The target is a mean nearest-neighbour distance of 2.230 Å ± 0.002 Å for Zn4S3O (P3m1). The required biaxial strain in the (0001) plane is found from MACE-MPA-0 runs in MACE 0.3.16. Calculations are available only at -2, -1, 0, +1 and +2 %.

The run at +1 % returns 2.222 Å. Because stretching a crystal usually moves its atoms apart, a value that is too low points to +2 %. It gives 2.230 Å. The result lies within tolerance, so the search stops after two runs.